This search looks for the pressure that brings the lattice parameter c of In3Cu2Sn (Amm2) to 17.000 Å, within 0.050 Å, using PET-OMat-S in UPET 0.3.1. Calculations are available at 0, 1.5, 3 and 4.5 GPa and at no other settings.

Run one is at 3 GPa and gives 16.901 Å. Next run: 1.5 GPa, chosen because the value is too low and pressure usually shortens the lattice parameters. It gives 17.172 Å. No setting meets the target of 17.000 Å. The results of 1.5 GPa and 3 GPa, neighbouring settings, lie on either side of it, but neither is within the tolerance. Closest is 3 GPa, with 16.901 Å. A straight line between the two results reaches 17.000 Å at about 2.5 GPa.